For Al4In4SbAs7 (Pm), the biaxial strain in the (001) plane is varied until the mean nearest-neighbour distance lies within 0.001 Å of 2.531 Å. The mean nearest-neighbour distance at each setting is calculated with MACE-MPA-0 in MACE. Runs are available only at -1, -0.5, 0, +0.5 and +1 %.

At 0 %, the starting point, the result is 2.537 Å.
Because stretching a crystal usually moves its atoms apart, a value that is too high calls for a move toward -1 %. That run gives 2.531 Å.
The value falls inside the tolerance, and the search ends here.